The task is to find the share of Ca replaced by Mg that gives CaF2 (fluorite) a volume per atom of 11.8 Å³, to within 0.2 Å³. The runs use PET-MAD-S 1.6 in UPET 0.3.1. Calculations are available only at the following settings: 0, 25, 50, 75 and 100 %.

We start at 0 % and obtain 13.5 Å³. Starting at an extreme setting gave a value above the target. The remaining candidates therefore all lie on one side, and 50 % is tried next. The result is 11.7 Å³. This lies within the tolerance of the target, so the search ends after two runs.